For WMo3S8 (P-6m2), the biaxial strain in the (0001) plane that brings the minimum direct gap to 1.591 eV within 0.010 eV was sought through calculations with rVV10 in the unnamed plane-wave code. Results can be obtained at -2.4, -1.6, -0.8 and 0 %, and at no other settings.

The calculation at 0 %, the first of the series, gave 1.413 eV. With the first run placed at the end of the range and its value found to be too low, the settings on one side were excluded. The calculation at −0.8 % followed and gave 1.502 eV. A straight line through the last two runs reaches the target at about −1.60 %. The nearest available setting, −1.6 %, gave 1.594 eV. At −1.6 %, the result of 1.594 eV satisfies the target of 1.591 eV, so that three runs sufficed.